Setting the pressure to get the target mean nearest-neighbour distance for MgZn3Se2S2 (P3m1)

To see where the mean nearest-neighbour distance of MgZn3Se2S2 (P3m1) comes to 2.3566 Å within 0.0040 Å, I varied the pressure and calculated each case with PBE+D3(BJ) in SIESTA 5.4.2. I can't choose the setting freely. The runs can be done at 0, 2, 4 and 8 GPa and at no other values.

I began with 0 GPa, which gave 2.3898 Å. The value so far was too high. Since pressure usually brings the atoms closer together, I knew which side to go to, and the next run at 4 GPa gave 2.3483 Å. Since the runs at 0 GPa and 4 GPa bracket the target, I went to 2 GPa in between and got 2.3680 Å. I ended without a setting that works. 2 GPa and 4 GPa are adjacent settings whose results bracket 2.3566 Å, yet both miss the tolerance. 4 GPa comes closest at 2.3483 Å, and interpolating linearly puts the target near 3.2 GPa.